We search 14 crystals that contain silicon for one with a maximum zone-centre phonon frequency without LO shift of 491.73 cm⁻¹, within 20.00 cm⁻¹, and calculate the maximum zone-centre phonon frequency without LO shift with PBEsol in GPAW 26.7.0 for one candidate at a time.

The candidates and their bulk moduli, known from earlier calculations, appear in the table.

| candidate | bulk modulus (GPa) |
|---|---|
| Lu2Si2O7 (Fd-3m) | 245.1 |
| YTaSi2O8 (I-4m2) | 215.8 |
| Hf2SiGeO8 (P2/m) | 243.0 |
| Si2Ge2SnC (P3m1) | 90.7 |
| SrSi2 (P4_132) | 62.7 |
| BaSiO3 (cubic perovskite) | 198.8 |
| TiTaSi2 (R-3m) | 144.6 |
| NaSr2SiI (P4mm) | 13.9 |
| TiNiSi (half-Heusler) | 172.6 |
| Si2Ge (I-4m2) | 85.8 |
| SiSnC2 (P-4m2) | 175.7 |
| HfSiC2 (P3m1) | 172.3 |
| Si2PbC3 (I-4m2) | 176.8 |
| TiSi (Cmmm) | 145.2 |

Among crystals that contain silicon, a higher bulk modulus mostly goes with a higher maximum zone-centre phonon frequency without LO shift, according to earlier results. The search uses this to pick candidates.

1. For Si2PbC3, the first candidate, we get 750.04 cm⁻¹.
2. The last value lies above the target, so the next candidate needs a lower bulk modulus. We choose Si2Ge (85.8 GPa), which gives 477.87 cm⁻¹.

This crystal meets the criterion, and the search closes.